**Searching crystals of space group P4/mmm for one with the wanted density of states near the Fermi level**

The question was which of these 9 crystals of space group P4/mmm reaches a density of states near the Fermi level of 0.48 states/eV per atom, give or take 0.01 states/eV per atom. I worked through them one by one with rSCAN in GPAW. All structures had been relaxed with PBEsol first, and I used them as they were. I already had the mean atomic mass for all of them:

| candidate | mean atomic mass (u) |
|---|---|
| ZrZn2Ga | 73 |
| MgGaHC | 27 |
| ZrZn2Al | 62 |
| SrMg2Tl | 85 |
| ZrZn2In | 84 |
| MgScHC | 21 |
| NiCu5 | 63 |
| WMoSi4 | 65 |
| Ga2Cu | 68 |

The choice was guided by earlier results on crystals of space group P4/mmm: those with a higher mean atomic mass mostly also have a higher density of states near the Fermi level.

For Ga2Cu, my first calculation, I got 0.23 states/eV per atom.

Too low. Next I took ZrZn2In, whose mean atomic mass is higher (84 u), and got 0.32 states/eV per atom.

That was too low. I tried SrMg2Tl next, with a mean atomic mass of 85 u, which is higher, and found 0.47 states/eV per atom.

That makes this the crystal I was after, matching 0.48 states/eV per atom closely enough.